The task is to find, among 12 crystals that contain fluorine, a crystal with a density of 4.4 g/cm³, within 0.1 g/cm³. Candidates are calculated one at a time with PBE+D3 in SIESTA.

Known values of mean atomic mass for all candidates are given below.

| candidate | mean atomic mass (u) |
|---|---|
| BaCaCl2F2 (R3m) | 47.7 |
| CsAgF2 (P4/mmm) | 69.7 |
| CsNaF2 (P4/mmm) | 48.5 |
| MgZnF4 (I4_1/amd) | 27.6 |
| BiF5 (I4/m) | 50.7 |
| RbCaF3 (cubic perovskite) | 36.5 |
| BaBrF (P4/nmm) | 78.7 |
| AsF5 (I4/m) | 28.3 |
| LuAuH2F2 (R3m) | 68.7 |
| MgZnNF (P-6m2) | 30.7 |
| CsKF2 (P4/mmm) | 52.5 |
| LiF (rock salt) | 13.0 |

Earlier results for crystals that contain fluorine show that a higher mean atomic mass mostly comes with a higher density. This trend guides the choice of candidates.

1. The search starts with BaBrF, which gives 5.2 g/cm³.
2. The result is too high. The next candidate, LuAuH2F2, has a lower mean atomic mass (68.7 u) and gives 8.1 g/cm³.
3. With LuAuH2F2, the result moved away from the target instead of toward it. The mean atomic mass evidently does not account for everything, and the search continues. With the result too high, the search turns to a lower mean atomic mass. MgZnF4, with 27.6 u, gives 4.4 g/cm³.

The search ends here, since this crystal meets the target within the tolerance.